At what biaxial strain in its plane does the mean nearest-neighbour distance of MoTe2 (single layer) come to 2.746 Å (within 0.001 Å)? To find out, we ran MACE-MPA-0 calculations in MACE. Only a fixed set of settings is available for runs, namely -3, -1.5, 0, +1.5 and +3 %.

The first result, at 0 %, is 2.742 Å. We know that stretching a crystal usually moves its atoms apart. With the current value too low, that points toward +3 %, which comes out at 2.750 Å. A linear estimate from the last two runs gives about +1.5 %. The nearest setting we can use is +1.5 %, and it gives 2.746 Å. The target of 2.746 Å is met within the tolerance, and the search ends here.